Finding the strain along [001] under uniaxial stress at which TiPd3 (Cu3Au type) has a given basal-plane Drude plasma energy

We want the basal-plane Drude plasma energy of TiPd3 (Cu3Au type) to be 2.577 eV, within 0.005 eV. The question is which strain along [001] under uniaxial stress gives this. Calculations with PBEsol in the unnamed plane-wave code answer it. A calculation is possible at -1.6, -0.8, +0.8 and +1.6 %, but at no other setting.

The first run is at −0.8 %. It gives 2.638 eV. This is too high. One run does not show which way to go. So a second run is made at +1.6 %. It gives 2.575 eV. The result lies within the tolerance. We are done after two runs. For exactly 2.577 eV, interpolation between the runs gives about +1.524 %.